Which of 9 crystals that contain iron has a Debye temperature of 534.9 K, within 6.0 K? We calculate the Debye temperature one candidate at a time with PBE in VASP 6.6.1.

We already have the mean nearest-neighbour distance for all candidates from earlier calculations. Here they are:

```json
[
  {"candidate": "Fe3Co (Fm-3m)", "mean nearest-neighbour distance (Å)": 2.4639},
  {"candidate": "FeSe (NiAs type)", "mean nearest-neighbour distance (Å)": 2.5254},
  {"candidate": "FeNi2Pt (Pmmm)", "mean nearest-neighbour distance (Å)": 2.5357},
  {"candidate": "FeRu2Sn (Heusler)", "mean nearest-neighbour distance (Å)": 2.6935},
  {"candidate": "ZnFeCo2 (P4/mmm)", "mean nearest-neighbour distance (Å)": 2.4524},
  {"candidate": "Li4FeF7 (F-43m)", "mean nearest-neighbour distance (Å)": 1.8605},
  {"candidate": "FeCoNi2 (Pmm2)", "mean nearest-neighbour distance (Å)": 2.4800},
  {"candidate": "Fe3Si (Fm-3m)", "mean nearest-neighbour distance (Å)": 2.4255},
  {"candidate": "Fe2Ni (I4/mmm)", "mean nearest-neighbour distance (Å)": 2.4873}
]
```

Among crystals that contain iron, a larger mean nearest-neighbour distance has mostly gone with a lower Debye temperature in earlier results. We use that to guide the choice.

1. The first candidate is FeRu2Sn, and its Debye temperature comes out as 392.8 K.
2. Too low a value calls for a smaller mean nearest-neighbour distance. The candidate Fe3Si, with 2.4255 Å, is calculated next and gives 537.8 K.

This crystal meets the requirement, which finishes the search after two runs.